The task is to find, among 12 crystals of three elements, a crystal whose minimum direct gap is 2.45 eV, within 0.08 eV. Each candidate is calculated in turn with RPBE as implemented in SIESTA. Values of the mean nearest-neighbour distance are already available for all candidates from earlier calculations and are summarized in the following table.

```json
[
  {"candidate": "ZrTiO4", "structure": "Pmc2_1", "mean nearest-neighbour distance (Å)": 1.919},
  {"candidate": "CdAs2O6", "structure": "P-31m", "mean nearest-neighbour distance (Å)": 1.956},
  {"candidate": "CaPdF6", "structure": "R-3", "mean nearest-neighbour distance (Å)": 2.002},
  {"candidate": "KAsO2", "structure": "R-3m", "mean nearest-neighbour distance (Å)": 2.405},
  {"candidate": "Al5AgS8", "structure": "F-43m", "mean nearest-neighbour distance (Å)": 2.381},
  {"candidate": "ZrSiO4", "structure": "F-43m", "mean nearest-neighbour distance (Å)": 1.701},
  {"candidate": "CaTiO3", "structure": "I4/mcm", "mean nearest-neighbour distance (Å)": 2.076},
  {"candidate": "HfWO5", "structure": "Pmn2_1", "mean nearest-neighbour distance (Å)": 1.909},
  {"candidate": "Al2SbP", "structure": "P3m1", "mean nearest-neighbour distance (Å)": 2.491},
  {"candidate": "MgCdSe2", "structure": "P3m1", "mean nearest-neighbour distance (Å)": 2.654},
  {"candidate": "BaTiO3", "structure": "P4mm", "mean nearest-neighbour distance (Å)": 2.097},
  {"candidate": "In2CdO4", "structure": "spinel", "mean nearest-neighbour distance (Å)": 2.250}
]
```

For crystals of three elements, earlier results indicate that the minimum direct gap is mostly smaller when the mean nearest-neighbour distance is larger. The search makes use of this.

The search begins with ZrSiO4. Its minimum direct gap is 5.28 eV. With the result above the target, we continue with Al5AgS8, whose mean nearest-neighbour distance is larger at 2.381 Å. It gives 1.17 eV. From the last two results, a linear estimate suggests a mean nearest-neighbour distance of about 2.169 Å. We therefore calculate BaTiO3, whose mean nearest-neighbour distance of 2.097 Å is the closest left, and obtain 2.40 eV. With this result, the crystal sought has been found, after three runs in total.